In this exercise, the strain along [001] under uniaxial stress is varied until the density of states near the Fermi level of VO2 (rutile) lies within 0.01 states/eV per atom of 0.62 states/eV per atom. The density of states near the Fermi level is calculated with LDA in SIESTA 5.4.2. For this exercise, the available settings are limited to -2, -1, 0, +1 and +2 %.

The first run, at 0 %, gives 0.66 states/eV per atom. Next, to find out which way to move from a value that is too high, we run at −1 %: 0.72 states/eV per atom. From a linear estimate based on the last two runs, the target lies near +0.7 %. The closest setting we can use is +1 %, giving 0.61 states/eV per atom. This meets the target: at +1 % the value is 0.61 states/eV per atom, close enough to 0.62 states/eV per atom, after three runs in total.